The aim was to find, among 12 crystals that contain gallium, one whose band gap is 0.50 eV to within 0.10 eV. I used PBEsol+D3(BJ) in GPAW and calculated one candidate at a time. The structures used here were relaxed beforehand with PBE. The table below gives the known mean atomic mass of every candidate.

```
candidate            mean atomic mass (u)
NaGaCuS3 (Imm2)                     42.07
Ga2InAs3 (Imm2)                     79.84
GaInAs2 (P1)                        83.60
AlGaIn2S6 (R3)                      51.87
AlGa2In2Sb2As3 (Cm)                 86.44
Ga4B3P7 (Cm)                        37.72
Al2Ga2SbAs3 (Fmm2)                  67.49
NaGaSi2O6 (C2/c)                    24.49
Al7GaN8 (Pm)                        23.17
MgGa4CdO8 (F-43m)                   38.83
Ga2S3 (R-3c)                        47.13
GaIn3As4 (Amm2)                     89.23
```

I relied on a trend seen in earlier results for crystals that contain gallium: where the mean atomic mass is higher, the band gap mostly falls. I started with GaInAs2, which gives 0.00 eV. Too low, so I looked for a lower mean atomic mass and took Ga2InAs3 (79.84 u). The result is 0.00 eV. Since the result is too low, the next candidate has a lower mean atomic mass. I chose Al2Ga2SbAs3 (67.49 u), which gives 0.53 eV. I therefore take this crystal as the answer to the search, after three runs in total.